Screening of single layers for a chosen ionisation energy

Among 16 single layers, I searched for one whose ionisation energy is 5.585 eV to within 0.090 eV. Each candidate was calculated separately with r2SCAN in VASP.

The band gap of each candidate is known from earlier calculations and is listed below.

| candidate | band gap (eV) |
|---|---|
| PbSb2Te4 | 0.99 |
| HfSnO3 | 3.96 |
| SnTe2 | 0.00 |
| Sc4Te3Se3 | 0.81 |
| BiOF | 4.27 |
| CaCl2 | 6.43 |
| InCl | 3.25 |
| Ge2Sb2S5 | 0.77 |
| Bi2Sb4TeSe8 | 0.81 |
| ZnCoBr4 | 1.55 |
| NbS2Cl2 | 1.96 |
| CrI3 | 1.46 |
| PdS2 | 1.36 |
| MnI2 | 2.16 |
| ZrHfSn2S8 | 1.67 |
| BiBr3 | 3.38 |

I guide the choice by a trend seen in earlier results for single layers: those with a larger band gap mostly have a higher ionisation energy. My first calculation was for CrI3. It gave 6.142 eV. To bring the value down, I picked Ge2Sb2S5, with a smaller band gap (0.77 eV), and got 5.541 eV. This is the crystal the search was meant to find, and no further candidates need checking.